## Density of LaMnRuSi2 (I-4m2) as a function of strain along [100] under uniaxial stress

At which strain along [100] under uniaxial stress does the density of LaMnRuSi2 (I-4m2) reach 6.76 g/cm³, within 0.01 g/cm³? Calculations with PBEsol in GPAW answer this. The choice of setting is limited to -1.5, 0, +1.5 and +3 %.

At 0 %, the first run gives 6.82 g/cm³. So far the value is too high. Since stretching a crystal usually lowers its density, we move to +1.5 %. The result is 6.79 g/cm³. The last two runs give a straight line. It reaches the target at about +3.0 %. We run at +3 %, the nearest setting, and get 6.76 g/cm³. This is within the tolerance. The search ends.